Adjusting the biaxial strain in the (0001) plane to set the strain normal to the plane of WMoSe2S2 (P-6m2)

The target is a strain normal to the plane of −0.335 % for WMoSe2S2 (P-6m2), with a tolerance of 0.040 %. We vary the biaxial strain in the (0001) plane and calculate each setting with PBE+D3(BJ) in the unnamed plane-wave code. Keep in mind that calculations can be run only at -1, -0.5, +0.5 and +1 %, so the answer has to be one of these settings.

We start at −1 % and obtain 0.362 %. The result so far is too high, and a crystal that is stretched in a plane usually gets thinner across it. On that basis the search continues with −0.5 %, which returns 0.180 %. From the last two runs, a linear estimate gives about +0.91 %. At +1 %, the nearest available setting, the result is −0.353 %. The result lies within the tolerance, which completes the search after three runs.